## Exercise: the strain along the line at right angles to a shortest lattice vector under uniaxial stress that gives WS2 (single layer) a chosen electron affinity

Find the strain along the line at right angles to a shortest lattice vector under uniaxial stress at which WS2 (single layer) has an electron affinity of 3.73 eV, within 0.03 eV. The runs use HSE06@PBE in GPAW. All crystal structures had first been relaxed with PBE. Only the settings 0, +0.8, +1.6 and +3.2 % can be used for runs.

At 0 %, the first run gives 3.56 eV. An end setting was used first and its value is too low. Only one side is left to search, and +1.6 % comes next, with 3.68 eV. Still short of the target in the right direction, we move further to +3.2 %. It yields 3.81 eV. Result: no setting found. The neighbours +1.6 % and +3.2 % bracket 3.73 eV, both outside the tolerance, and +1.6 % comes closer, at 3.68 eV. Interpolating linearly, 3.73 eV would be reached at about +2.22 %.